The question for TaAl (P4/mmm) is this: at which strain along [001] under uniaxial stress does its volume per atom come to 16.703 Å³, within 0.010 Å³? Calculations with PBE in CP2K will tell us. The only settings at which we can run the calculation are -1, 0, +1 and +2 %.

Starting at -1 %, we obtain 16.671 Å³.

So far the result is too low. Physics tells us that stretching a crystal usually gives it more volume, and following that hint we move to +1 %, where the value comes out at 16.822 Å³.

The results at -1 % and +1 % bracket the target. We therefore run at 0 %, between the two, and obtain 16.742 Å³.

No available setting meets the target of 16.703 Å³. It lies between the results for -1 % and 0 %, which are neighbours, but both miss the tolerance. Of these, -1 % comes closest with 16.671 Å³, and linear interpolation places the target at about -0.5 %.